We want to find the pressure at which Zr2Nb3C2N3 (R3m) has a lattice parameter c of 38.35 Å, within 0.05 Å. The runs are done with PBEsol in Quantum ESPRESSO. Keep in mind that calculations are available only at 0, 3, 6 and 12 GPa, so the answer has to be one of these settings.

We start at 3 GPa and obtain 38.61 Å. So far the result is too high. Recall that pressure usually shortens the lattice parameters. Following that, we try 12 GPa next and obtain 38.26 Å. With the target bracketed by 3 GPa and 12 GPa, we choose 6 GPa between them and get 38.49 Å. Neither 6 GPa nor 12 GPa gives a result within the tolerance, although the target of 38.35 Å lies between them and they are adjacent settings. The closest result is the one for 12 GPa, namely 38.26 Å. A straight-line estimate between the two places the target at about 9.7 GPa.